Adjustment of biaxial strain in the (100) plane toward a set volume per atom for Nb2VWO8 (C2/m)

The target was a volume per atom of 11.40 Å³ for Nb2VWO8 (C2/m), within 0.01 Å³, reached by varying the biaxial strain in the (100) plane. The calculations used PBE in the unnamed plane-wave code. Runs were possible only at -0.8, 0, +0.8 and +1.6 %.

At 0 %, the first run gave 11.48 Å³.

The value so far was too high. Since stretching a crystal usually gives it more volume, the next run used −0.8 %, which gave 11.40 Å³.

This was within the tolerance, and the search for 11.40 Å³ ended after two runs.